Screening crystals of three elements for a target effective hole mass

Among 12 crystals of three elements, we look for one with an effective hole mass within 0.1 mₑ of 1.2 mₑ. Calculations with PBEsol in VASP are run for one candidate at a time. The table below lists the minimum direct gap of every candidate, taken from earlier calculations.

\begin{tabular}{lr}
\hline
candidate & minimum direct gap (eV) \\
\hline
Ba3Y2O6 (I4/mmm) & 2.54 \\
SiSn3O8 (Immm) & 1.39 \\
Zn5TeS4 (I-4m2) & 1.14 \\
Ag2SO4 (Fddd) & 1.37 \\
Zn6TeS5 (P31m) & 1.71 \\
CsTlCl3 (Fm-3m) & 1.36 \\
MgCrO4 (Cmcm) & 2.41 \\
AlAgS2 (I-42d) & 1.83 \\
Ce2HfO6 (P-3m1) & 1.73 \\
Ba2Nb2O7 (C2/m) & 4.38 \\
Cd3PbS4 (R3m) & 1.41 \\
BeCd2Se3 (I-4m2) & 1.02 \\
\hline
\end{tabular}

The choice is guided by earlier results for crystals of three elements, in which a larger minimum direct gap mostly comes with a larger effective hole mass.

We begin with SiSn3O8. Its effective hole mass comes out as 1.4 mₑ. Too high. A smaller minimum direct gap should help, so the next candidate is Zn5TeS4, with a minimum direct gap of 1.14 eV. It gives 0.5 mₑ. The linear estimate from the last two results is a minimum direct gap of about 1.33 eV. Of the crystals left, CsTlCl3, at 1.36 eV, is nearest, and it gives 0.6 mₑ. To bring the value up, we pick a crystal whose minimum direct gap is larger: Ag2SO4, at 1.37 eV. The result is 1.2 mₑ. Its value matches the target of 1.2 mₑ within the tolerance, and the search stops after four runs.